**Finding the biaxial strain in the (001) plane that gives Zn2SiGeN4 (Pc) the wanted volume per atom**

The aim here is to find the biaxial strain in the (001) plane at which Zn2SiGeN4 (Pc) has a volume per atom of 11.06 Å³, within 0.03 Å³. The calculations use PBEsol in VASP 6.6.1. Keep in mind that results exist only at -2, -1, 0, +1 and +2 %.

A first calculation at 0 % comes out at 10.79 Å³.
So far the result is too low. We know that stretching a crystal usually gives it more volume, so the search moves to +1 %. That run gives 10.93 Å³.
From the last two runs, a linear estimate gives roughly +1.9 %. The next run is at +2 %, the nearest available, and gives 11.08 Å³.
That counts as a match for the target, and the search ends here after three runs.